Finding the pressure that gives ZrSnS4 (P2/m) a set lattice parameter b

The task was to find the pressure that brought the lattice parameter b of ZrSnS4 (P2/m) to 3.5988 Å, within 0.0010 Å. Calculations were done with LDA in CP2K. Only the settings 0, 0.5, 1, 1.5 and 2 GPa were accessible to the calculations.

We started at 0 GPa, which gave 3.6018 Å. The result so far was too high. It is known that pressure usually shortens the lattice parameters, so 1 GPa was chosen next and gave 3.5886 Å. The target lay between the results at 0 GPa and 1 GPa, so the next run was at 0.5 GPa, between them. It gave 3.5950 Å. No setting met the tolerance. The target of 3.5988 Å lay between the results for 0 GPa and 0.5 GPa, which are neighbouring settings, but neither was close enough. The closest was 0 GPa, at 3.6018 Å, and a straight line between the two results reached the target at about 0.22 GPa.

For reference, the table gives every run in the order it was made.

```
pressure (GPa)   b (Å)
0               3.6018
1               3.5886
0.5             3.5950
```